**Locating a crystal with a set bulk modulus among crystals of space group I-42d that contain nitrogen**

Among 11 crystals of space group I-42d that contain nitrogen, a bulk modulus of 136.8 GPa, within 3.0 GPa, is sought. Each candidate is calculated in turn with PET-MAD-S 1.6 in UPET. The formation energy of each candidate, known from earlier calculations, is listed below.

<table>
<tr><th>candidate</th><th>formation energy (eV/atom)</th></tr>
<tr><td>Hf2GeN4</td><td>-1.263</td></tr>
<tr><td>AgPN2</td><td>-0.202</td></tr>
<tr><td>Hf2SiN4</td><td>-1.635</td></tr>
<tr><td>GeSn2N4</td><td>0.097</td></tr>
<tr><td>Zr2SiN4</td><td>-1.579</td></tr>
<tr><td>CuSbN2</td><td>0.496</td></tr>
<tr><td>CuAsN2</td><td>0.366</td></tr>
<tr><td>CuBiN2</td><td>0.828</td></tr>
<tr><td>ScInN2</td><td>-0.985</td></tr>
<tr><td>TiSn2N4</td><td>-0.378</td></tr>
<tr><td>NaSbN2</td><td>0.055</td></tr>
</table>

The choice is guided by earlier results for crystals of space group I-42d that contain nitrogen: a higher formation energy usually comes with a lower bulk modulus.

1. First candidate: AgPN2. Its bulk modulus comes out as 184.5 GPa.
2. The value lies above the target, so CuBiN2 is chosen for its higher formation energy, 0.828 eV/atom. It yields 122.3 GPa.
3. Drawing a straight line through the two most recent results points to a formation energy of roughly 0.588 eV/atom. Among the candidates left, CuSbN2 lies closest, at 0.496 eV/atom, and its calculation returned 136.3 GPa.

That is close enough to the target, and this crystal is the one looked for.